## Finding the share of B replaced by Ga that gives AlB3N4 (Amm2) a wanted band gap

Question: at what share of B replaced by Ga is the band gap of AlB3N4 (Amm2) equal to 2.97 eV, within 0.02 eV? Method: PBEsol+D3(BJ) calculations with GPAW. The structures used here come from an earlier relaxation with PBEsol, a different method. Keep in mind that runs can be done at 0, 33.3, 66.7 and 100 % and nowhere in between.

A first run at 0 % gives 3.04 eV.

The first result, taken at an end of the range, was too high. That leaves settings on one side only, so we go on with 66.7 %, which yields 2.48 eV.

The results at 0 % and 66.7 % bracket the target. A run at 33.3 %, between the two, gives 2.98 eV.

This is within the tolerance, so the search stops here.